### Finding a crystal with a set effective hole mass among crystals that contain aluminium

We have 8 crystals that contain aluminium and want one with an effective hole mass of 0.699 mₑ, allowing 0.020 mₑ. Calculations with PBEsol in Quantum ESPRESSO 7.5 are made for one candidate at a time.

We start from values of minimum direct gap that were already calculated for every candidate:

| candidate | structure | minimum direct gap (eV) |
|---|---|---|
| Al2Ga2Sb3P | P-4m2 | 0.640 |
| AlIn2AsP2 | I-4m2 | 0.837 |
| AlGa3P4 | Amm2 | 1.495 |
| Al2GaAsP2 | Cm | 1.457 |
| Al2InSb2As | I-4m2 | 0.354 |
| Al2BSbP2 | P3m1 | 1.450 |
| Al3As2P | Imm2 | 1.463 |
| ScAlO3 | R-3 | 4.632 |

A useful guide comes from earlier results for crystals that contain aluminium. Those with a larger minimum direct gap mostly have a larger effective hole mass, so we pick candidates with this in mind.

First we calculate AlIn2AsP2 and find 0.157 mₑ. We fall short of the target, so the next candidate is AlGa3P4, with a larger minimum direct gap of 1.495 eV. Its result is 0.235 mₑ. Too low, then, and so the next candidate should have a larger minimum direct gap. We take ScAlO3 (4.632 eV) and find 1.078 mₑ. The search stops here without finding the crystal. The rule we followed, together with what we have computed, points to a minimum direct gap between 1.495 eV and 4.632 eV, but no candidate left to try has a value there. Of the crystals examined, ScAlO3 came nearest, with 1.078 mₑ.